Target: mean nearest-neighbour distance of 2.4051 Å for Ni3Pd3Si2Ge (P-6), within 0.0009 Å. Setting to vary: biaxial strain in the (0001) plane. Calculations with PET-OMat-S in UPET 0.3.1. The available settings are 0, +0.8, +1.6 and +2.4 %. Nothing in between can be run.

At 0 % the value is 2.3931 Å. The result is too low. From physics, stretching a crystal usually moves its atoms apart. So the search goes to +1.6 %. It gives 2.4049 Å. The result is within the tolerance. The search is finished after two runs.